We are looking for a crystal among 13 crystals that contain arsenic with a minimum direct gap of 2.3 eV, give or take 0.1 eV. Each candidate is calculated in turn with revTPSS in VASP. All geometries were relaxed with PBE beforehand. Here are the candidates with their known mean atomic mass:

| candidate | mean atomic mass (u) |
|---|---|
| Al2AsP (R3m) | 39.96 |
| GaBAs2 (R3m) | 57.59 |
| GaInAsP (R3m) | 72.61 |
| BaPbAsI (Pmm2) | 136.59 |
| Cs4Sb3As3 (Cm) | 112.17 |
| Al3As2P (P3m1) | 43.63 |
| AlAs (zinc blende) | 50.95 |
| Al3As2N (I-4m2) | 40.80 |
| Al4SbAs2P (R3m) | 51.31 |
| Li2BiAsF12 (P-1) | 32.86 |
| Al2SbAs (P-4m2) | 62.66 |
| CsY2AsC (P4mm) | 79.53 |
| Ga2In4As3P3 (Cm) | 76.37 |

The choice is guided by a trend seen in earlier results for crystals that contain arsenic: the ones with a higher mean atomic mass mostly have a smaller minimum direct gap.

1. The first candidate, Cs4Sb3As3, gives 0.5 eV.
2. Too low, so the next candidate should have a lower mean atomic mass. We take GaBAs2 (57.59 u) and get 0.3 eV.
3. GaBAs2 does not follow the rule of thumb: its result moved away from the target. So the mean atomic mass is not everything, and we continue. Since that falls short, we go for a lower mean atomic mass. Li2BiAsF12, with a mean atomic mass of 32.86 u, gives 3.0 eV.
4. A linear estimate from the last two results points to a mean atomic mass of roughly 39.27 u. The closest remaining candidate is Al2AsP, at 39.96 u, which gives 2.2 eV.

This crystal meets the target of 2.3 eV within the tolerance, and the search ends.